### Finding the biaxial strain in the (111) plane that gives Ge (diamond) the wanted volume per atom

At which biaxial strain in the (111) plane does the volume per atom of Ge (diamond) reach 22.0 Å³, within 0.1 Å³? We answer this with calculations using Tersoff in LAMMPS. We can only run the calculations at the following settings: -1.6, -0.8, 0, +0.8 and +1.6 %. Values in between are not available.

The first run, at -0.8 %, gives 22.3 Å³. So far the value is too high. Here some physics helps: stretching a crystal usually gives it more volume. Following that, we try -1.6 % and get 22.0 Å³. Good, that lies within the tolerance of the target value. The search ends here.